We search for the biaxial strain in the (010) plane that brings the mean nearest-neighbour distance of TaReMo2S8 (Pmm2) to 2.4002 Å within 0.0005 Å, using r2SCAN+D3(BJ) in VASP. Runs are available at -1.5, -1, -0.5 and 0 % and at no other setting.

A first calculation at -1 % gives 2.3941 Å. The value so far is too low. Since stretching a crystal usually moves its atoms apart, the search moves to -0.5 %, which gives 2.3973 Å. Drawing a straight line through the last two results places the target near -0.05 %. We take 0 %, the nearest setting we can use, and obtain 2.4004 Å. That meets the target of 2.4002 Å within the tolerance, and the search stops after three runs.

The table that follows summarizes the runs above, ordered as we make them.

| strain (%) | mean nearest-neighbour distance (Å) |
|---|---|
| -1 | 2.3941 |
| -0.5 | 2.3973 |
| 0 | 2.4004 |